**Finding a target mean nearest-neighbour distance among crystals that contain ruthenium**

Among 13 crystals that contain ruthenium, one with a mean nearest-neighbour distance of 2.04 Å, within 0.02 Å, was sought. Each candidate was calculated in turn with PET-OMat-S in UPET.

Each candidate's mean atomic mass was known beforehand, as listed here.

\begin{tabular}{lr}
\hline
candidate & mean atomic mass (u) \\
\hline
Ru4AsP (P4mm) & 85 \\
Hf3Ru3BiAsP (P-6) & 128 \\
Na2CoRuO4 (C2/m) & 34 \\
NbRuN2 (P-6) & 55 \\
RuSi (zinc blende) & 65 \\
NiCu2Ru (P4/mmm) & 72 \\
RuAsP (Pmn2\_1) & 69 \\
YZrCu2Ru2 (P3m1) & 85 \\
Ni3Ru (R-3m) & 69 \\
AlRhRuW (P4mm) & 104 \\
FeRuSb4 (P2/m) & 107 \\
RuMoCN (P-6m2) & 56 \\
RuMoSi (P-62m) & 75 \\
\hline
\end{tabular}

The choice of the next candidate was guided by earlier results for crystals that contain ruthenium: in these, a higher mean atomic mass was mostly found together with a larger mean nearest-neighbour distance. The first candidate was YZrCu2Ru2, with a mean nearest-neighbour distance of 2.71 Å. The result was above the target, and the next candidate was chosen with a lower mean atomic mass. This was NbRuN2 (55 u), which gave 2.03 Å. The search ended here, since this crystal was the one being looked for.